Among 11 crystals of space group P-3m1, which one comes to a mean nearest-neighbour distance of 3.1498 Å, within 0.0400 Å? To find out, PBE+D3 calculations are run in CP2K, one crystal at a time. For every candidate the mean atomic mass is known in advance. It is given in the table below.

| candidate | mean atomic mass (u) |
|---|---|
| Sn2Se3S | 84.4 |
| LiGaS2 | 35.2 |
| LiGaSe2 | 58.7 |
| In2SeS | 85.2 |
| GaInCu2O4 | 47.0 |
| Li2Mg2Pb2O5 | 50.6 |
| Bi2Se | 165.6 |
| Li2GaInO4 | 32.8 |
| BiTe | 168.3 |
| Ca2NF | 28.3 |
| SrMg2N2 | 32.8 |

For crystals of space group P-3m1, earlier results suggest that mean atomic mass and mean nearest-neighbour distance rise together: a higher mean atomic mass usually means a larger mean nearest-neighbour distance. This is how the candidates are chosen.

The first candidate is GaInCu2O4, with a mean nearest-neighbour distance of 1.9286 Å.

The value falls short, so the next choice is BiTe, with a higher mean atomic mass of 168.3 u. It comes out at 3.1319 Å.

This crystal is the one that was looked for, so the search stops here.